The search is for a crystal among 12 crystals that contain aluminium whose band gap is 1.5 eV, within 0.1 eV. Candidates are calculated one at a time with PBE in SIESTA 5.4.2. The structures entering these calculations are those obtained earlier by relaxation with PBEsol. The search can draw on the mean atomic mass of each candidate, already known and given in the table below.

| candidate | structure | mean atomic mass (u) |
|---|---|---|
| AlSb3AsN3 | P3m1 | 64 |
| Al4GaIn3O12 | R3 | 36 |
| La2ScAlO6 | P4/mmm | 45 |
| YSc2AlN4 | I4/mmm | 33 |
| LaYAl6 | P-6m2 | 49 |
| Al2CuRu | Amm2 | 55 |
| Sc3AlN4 | I4/mmm | 27 |
| Al2Ga3AsP4 | Cm | 46 |
| Al3Co2Ir | P4/mmm | 65 |
| Al2Ga2GeO8 | C2/m | 30 |
| LaAl2SbO6 | R32 | 41 |
| Al2Ga2InSb5 | R3m | 92 |

For crystals that contain aluminium, previous results indicate that the band gap is mostly smaller where the mean atomic mass is higher. The search uses this to select candidates.

First, LaYAl6 is calculated. Its band gap comes out as 0.0 eV. The result is too low. The next candidate therefore has a lower mean atomic mass: Al2Ga2GeO8, at 30 u, which gives 3.0 eV. By a linear estimate, a mean atomic mass of about 40 u should meet the target. Among the remaining crystals, LaAl2SbO6 lies nearest with 41 u. Its result is 1.8 eV. The last two results, joined by a straight line, point to a mean atomic mass of about 44 u. The next candidate is La2ScAlO6, whose mean atomic mass of 45 u comes closest, and it gives 2.9 eV. With La2ScAlO6, the value moved away from the target instead of toward it. Evidently the mean atomic mass is not the only factor, and the search goes on. Since the value is too high, Al2Ga3AsP4 is chosen next for its higher mean atomic mass of 46 u. It yields 1.5 eV. The result agrees with 1.5 eV within the tolerance, which identifies this crystal as the one sought.